# A target effective electron mass in crystals that contain tantalum

Here's the question. We have 9 crystals that contain tantalum. Which one has an effective electron mass of 0.429 mₑ, within 0.060 mₑ? We calculate the effective electron mass with AM05 in SIESTA, one candidate at a time. One thing to know: the crystal structures came from an earlier relaxation with r2SCAN.

First, the minimum direct gap of each candidate. These come from earlier calculations.

| candidate | structure | minimum direct gap (eV) |
|---|---|---|
| LaLuTaNbO8 | P2 | 3.7 |
| Ba3CaTa2O9 | P6_3/mmc | 3.6 |
| Ta2S5 | C2/c | 0.5 |
| SrTa2Bi2O9 | I4/mmm | 2.6 |
| Sr2TaInO6 | P4/mmm | 2.3 |
| LuTaO4 | P2/c | 4.3 |
| TaSbO5 | I4mm | 2.1 |
| LiLaTa2O7 | I-4m2 | 2.4 |
| Ba3SrTa2O9 | P6_3/mmc | 3.8 |

Earlier results on crystals that contain tantalum tell us something. Minimum direct gaps and effective electron masses mostly rise together there. A larger minimum direct gap points to a larger effective electron mass. That guides the search.

First candidate: Ba3SrTa2O9. Result: 1.305 mₑ. Above target. Next is LiLaTa2O7, whose minimum direct gap is smaller, at 2.4 eV. We get 0.498 mₑ. The straight line through the last two results hits the target near 2.3 eV in minimum direct gap. Of the crystals left, Sr2TaInO6 is nearest, with 2.3 eV. It comes out at 0.432 mₑ. That is close enough to 0.429 mₑ. We are done after three runs.